# Finding the right pressure for a chosen change in volume per atom in HfTi2NbN4 (Pmm2)

At which pressure does the change in volume per atom of HfTi2NbN4 (Pmm2) reach -0.5 %, within 0.1 %? Calculations with PBE in VASP can answer this. Runs were possible at a fixed set of settings only. These were 1.5, 3, 4.5 and 6 GPa.

We start at 4.5 GPa. The result is -1.6 %. The result is below the target. We need a second point to learn the direction. At 1.5 GPa, we get -0.5 %. That meets the target of -0.5 %, so the search is over.